Our target is a uniaxial stress of -2.731 GPa for Zr2CuOs (P4/mmm), with a tolerance of 0.300 GPa. The quantity to vary is the strain along [110] under uniaxial stress. Calculations are done with PBE in VASP 6.6.1. Only the settings -1.6, -0.8, +0.8 and +1.6 % are available for the calculations.

Step 1: run at +0.8 %. The value is 1.294 GPa. We have a value that is too high. It is known that more stretching needs more tensile stress. That points the search toward -1.6 %. With -1.6 % we obtain -2.563 GPa. This is within the tolerance. The search ends here.